## Biaxial strain in the (001) plane as a handle on the volume per atom of LaAgW2O8 (C2/m)

In this exercise, the biaxial strain in the (001) plane is varied until the volume per atom of LaAgW2O8 (C2/m) lies within 0.02 Å³ of 13.48 Å³. The volume per atom is calculated with PBEsol in VASP 6.6.1. Keep in mind that calculations are possible at -3, -2, -1 and 0 % only.

At 0 %, the first run gives 13.62 Å³.

So far the result is too high, and it is known that stretching a crystal usually gives it more volume. The search therefore continues with -1 % and obtains 13.48 Å³.

That is close enough to 13.48 Å³ to lie within the tolerance, so the search stops after two runs.